# Finding the thickness of a film with (10-10) faces that gives Ni (hcp) a chosen mean nearest-neighbour distance

For Ni (hcp), the thickness of a film with (10-10) faces is to be found at which the mean nearest-neighbour distance comes to 2.3870 Å ± 0.0010 Å. Each setting is calculated with PBEsol in VASP. We can perform runs at 4.2, 6.4, 8.5 and 10.6 Å, but at no other settings.

At 8.5 Å, the starting point, the calculation gives 2.3988 Å.

A second run at 6.4 Å is needed, as the value is too high and one point alone cannot show which way to go. It yields 2.3870 Å.

The deviation from the target is now within the tolerance. The search therefore ends after two runs.